## Selecting from crystals that contain oxygen by density

This workflow searches 17 crystals that contain oxygen for one whose density equals 6.996 g/cm³ to within 0.200 g/cm³, calculating candidates one after another with LDA in VASP 6.6.1. Each candidate's mean atomic mass is already known and serves as a guide. The values are listed below.

<table>
<tr><th>candidate</th><th>structure</th><th>mean atomic mass (u)</th></tr>
<tr><td>SiO2</td><td>rutile</td><td>20.0</td></tr>
<tr><td>CaTiO3</td><td>cubic perovskite</td><td>27.2</td></tr>
<tr><td>PbO2</td><td>I4_1/amd</td><td>79.7</td></tr>
<tr><td>LaMgO3</td><td>cubic perovskite</td><td>42.2</td></tr>
<tr><td>TiO</td><td>WC type</td><td>31.9</td></tr>
<tr><td>In2O3</td><td>Ia-3</td><td>55.5</td></tr>
<tr><td>SiO2</td><td>I4/mmm</td><td>20.0</td></tr>
<tr><td>SrTiO3</td><td>I4/mcm</td><td>36.7</td></tr>
<tr><td>ZnO</td><td>P4_2/mnm</td><td>40.7</td></tr>
<tr><td>KNbO3</td><td>cubic perovskite</td><td>36.0</td></tr>
<tr><td>CdO2</td><td>CdI2 type</td><td>48.1</td></tr>
<tr><td>AgO</td><td>C2/c</td><td>61.9</td></tr>
<tr><td>AgPdO2</td><td>Pmmm</td><td>61.6</td></tr>
<tr><td>TiO2</td><td>P4_2/mnm</td><td>26.6</td></tr>
<tr><td>SiO2</td><td>P6_422</td><td>20.0</td></tr>
<tr><td>SrZrO3</td><td>cubic perovskite</td><td>45.4</td></tr>
<tr><td>CuO4</td><td>Pm-3m</td><td>25.5</td></tr>
</table>

Since, among crystals that contain oxygen, the density has mostly been higher where the mean atomic mass is higher, the workflow takes this into account when choosing the next candidate.

The first candidate is LaMgO3, whose density comes out as 6.142 g/cm³. This is too low, so the next candidate should have a higher mean atomic mass. The choice is CdO2, whose mean atomic mass is 48.1 u, and it gives 7.080 g/cm³. The result matches the target of 6.996 g/cm³ within the tolerance, so the search stops with this crystal.